Among 14 crystals that contain sodium, I looked for one with an elastic constant C12 of 20.26 GPa within 3.00 GPa, calculating the elastic constant C12 with PET-MAD-S 1.6 in UPET 0.3.1 for one candidate at a time.

The volume per atom of every candidate is known from earlier calculations and is given in the following table.

| candidate | structure | volume per atom (Å³) |
|---|---|---|
| NaSnBr2F | P4/mmm | 30.6 |
| NaLiTa2O4 | P-3m1 | 10.2 |
| BaNaGa3P4 | P-43m | 26.0 |
| NaBr | rock salt | 26.3 |
| NaAsF4 | R-3m | 12.6 |
| Rb2Na2PBr | P4mm | 32.8 |
| Na2LiBr2Cl | P3m1 | 22.9 |
| Na3Li3Bi2 | P3m1 | 26.0 |
| NaAgIBr | R3m | 28.1 |
| NaAuAs | P6_3/mmc | 23.6 |
| Na2AuSn | F-43m | 21.1 |
| NaAgAs | P6_3/mmc | 19.1 |
| NaAsNCl | R3m | 16.1 |
| Na4LiH5 | I4/mmm | 12.6 |

Earlier results for crystals that contain sodium show that those with a larger volume per atom mostly have a lower elastic constant C12. I used this trend to guide the choice of candidates.

1. My first calculation was for NaAgAs, giving 39.27 GPa.
2. With the result too high, I selected Na2LiBr2Cl, which has a larger volume per atom of 22.9 Å³. It yielded 19.54 GPa.

With this result inside the tolerance, I identified this crystal as the one sought.